Calculations with PET-OMat-S in UPET show at which strain along [0001] under uniaxial stress the mean nearest-neighbour distance of Hf3Ti2N5 (R-3m) comes to 2.2116 Å, within 0.0004 Å. The calculations can be done at -1, 0, +1 and +2 % only.

At 0 %, the first run yields 2.2052 Å.

A value that is too low calls for a change of setting. Since stretching a crystal usually moves its atoms apart, the change went toward +1 %. This gave 2.2083 Å.

A straight line through the last two runs reaches the target at about +2.1 %. The nearest available setting is +2 %. It gives 2.2114 Å.

This is within the tolerance, and the search ends.

The table below lists all runs in the order they were made.

```
strain (%)  mean nearest-neighbour distance (Å)
0                                        2.2052
1                                        2.2083
2                                        2.2114
```